## Screening crystals of space group R3m that contain sulfur for a specified band gap

The band gap of 11 crystals of space group R3m that contain sulfur is calculated one candidate at a time, with PBE in VASP, until one reaches 0.52 eV within 0.07 eV.

Earlier calculations give the formation energy for each candidate, as follows.

```
candidate    formation energy (eV/atom)
Zn2Cd3S5                         -0.672
NbCu3SeS3                        -0.603
AgBS2                             0.044
Pt3SnPbTeS                       -0.299
Cd7Se5S2                         -0.619
TaCu3Se3S                        -0.549
Zn4Te2SeS                        -0.559
LaTlSeS                          -1.494
TaCu3SeS3                        -0.601
VCu3SeS3                         -0.586
Cd5Hg3Se4S4                      -0.447
```

For crystals of space group R3m that contain sulfur, earlier results link a higher formation energy to a smaller band gap in most cases. The choice follows this rule. For Zn4Te2SeS, the first candidate, the band gap is 0.38 eV. The result lies below the target, so Cd7Se5S2 is tried next, as its formation energy is lower (-0.619 eV/atom). It gives 0.51 eV. The result is within the tolerance. This crystal is the one sought, found after two runs.